We search for the biaxial strain in the (0001) plane at which the density of ReMoSeS3 (P3m1) equals 7.144 g/cm³ within 0.006 g/cm³, using PBE+D3(BJ) in the unnamed code. Runs can only be done at 0, +0.5, +1 and +1.5 %. Nothing in between is available.

Starting at +1.5 %, the calculation returns 7.098 g/cm³.

The value so far is too low. Since stretching a crystal usually lowers its density, the next run moves to +1 %, which gives 7.141 g/cm³. After two runs, the setting +1 % gives 7.141 g/cm³ and meets the target.